## Search for a target density among crystals of three elements

The search looks among 10 crystals of three elements for one with a density of 6.408 g/cm³, within 0.200 g/cm³. Candidates are calculated one by one with AM05 in VASP.

For each candidate, the mean atomic mass is known in advance:

| candidate | mean atomic mass (u) |
|---|---|
| Ge2CO6 (C222) | 28 |
| Al3Cu2Ru (P4/mmm) | 52 |
| Sc2PC2 (I4/mmm) | 29 |
| TiPdGe (P4/nmm) | 76 |
| Hf4CN3 (I4/mmm) | 96 |
| SiGe2Pb (P-4m2) | 95 |
| Co2MoB4 (Immm) | 37 |
| ScAlN2 (R-3m) | 25 |
| PbSnS2 (R-3m) | 98 |
| CdSiAs2 (I-42d) | 73 |

The choice among crystals of three elements is guided by earlier results. Within crystals of three elements, a higher mean atomic mass mostly comes with a higher density.

First, Ge2CO6 is calculated: 3.475 g/cm³.

With the value too low, the next candidate is Al3Cu2Ru, with a higher mean atomic mass (52 u). It yields 6.568 g/cm³.

The search ends with this crystal, which meets the target of 6.408 g/cm³ after two runs.